For NbNi3 (I4/mmm), we vary the biaxial strain in the (001) plane until the in-plane stress matches 2.12 GPa within 0.50 GPa. All runs use PET-MAD-S 1.6 in UPET. The available settings are limited to -1.5, -0.75, +0.75 and +1.5 %.

The first run, at +1.5 %, gives 4.65 GPa. We know that more stretching needs more tensile stress. As the present value is too high, the search continues with -0.75 % and obtains -2.56 GPa.

From a straight line through the two most recent runs, the target lies at roughly +0.71 %. At +0.75 %, the closest available setting, we find 2.42 GPa. This value is within the tolerance, which ends the search.

The following table collects every run from this section, in the order of execution.

```
strain (%)  in-plane stress (GPa)
1.5                          4.65
-0.75                       -2.56
0.75                         2.42
```